The question here is at which share of P replaced by As the lattice parameter c of Mg2GeSnP4 (I-4) comes within 0.0200 Å of 11.0861 Å. I answered it with r2SCAN calculations in the unnamed code. My runs can be set up at 0, 25, 50, 75 and 100 % and nowhere else.

At 75 %, the first run gives 11.4200 Å.
This is above the target. To learn which way to go, I made a second run at 100 % and obtained 11.5373 Å.
Drawing a straight line through the last two points puts the target at about 4 %. At 0 %, the closest available setting, the result is 11.0853 Å.
This is within the tolerance, so I ended the search here.